Adjusting the pressure to reach a set density in ZrHf2MoN4 (P4mm)

Using PBEsol in VASP, we determined the pressure required for the density of ZrHf2MoN4 (P4mm) to equal 11.34 g/cm³ within 0.02 g/cm³. Runs are available at 0, 2, 4 and 6 GPa and at no other settings.

An initial calculation at 4 GPa returned 11.37 g/cm³.

The value obtained so far was too high. Since pressure raises the density, the next run used 0 GPa, which gave 11.21 g/cm³.

The results at 0 GPa and 4 GPa bracket the target. A run at the intermediate setting 2 GPa yielded 11.29 g/cm³.

Although the target of 11.34 g/cm³ is bracketed by the results for 2 GPa and 4 GPa, two neighbouring settings, neither lies within the tolerance, so the search stops without a match. The closest result is 11.37 g/cm³, obtained with 4 GPa. Interpolating linearly, the target would be reached at roughly 3.3 GPa.